**Adjusting the share of La replaced by Y to set the linear thermal expansion coefficient at 300 K of LaSe (rock salt)**

The search concerned LaSe (rock salt): at which share of La replaced by Y would its linear thermal expansion coefficient at 300 K be 12.8 ×10⁻⁶/K, within 0.1 ×10⁻⁶/K? It was carried out with PBEsol in VASP. Only the settings 0, 25, 50, 75 and 100 % were open to calculation.

Starting at 0 %, the calculation gave 10.7 ×10⁻⁶/K. The opening run sat at the limit of the available settings and fell short of the target. With every remaining setting lying on one side, 50 % followed and gave 12.3 ×10⁻⁶/K.

A straight line through the last two runs reached the target at about 66 %. The nearest available setting was 75 %, which gave 12.8 ×10⁻⁶/K. It fell within the tolerance, so the search stopped at this point.